The question here is what share of O replaced by S brings the volume per atom of MgZnCd2O4 (Amm2) to 15.25 Å³, to within 0.50 Å³. Calculations with MACE-MPA-0 in MACE answer it. The settings we could run are 0, 25, 50, 75 and 100 %. Nothing in between was computed.

Starting point 50 %, result 19.69 Å³. Above target. To see which way to go, the next run is at 100 %, with 25.21 Å³. A straight line through the last two runs reaches the target at about 10 %. The nearest available setting is 0 %, which gives 15.26 Å³. Good enough. The search ends here, after three runs in total.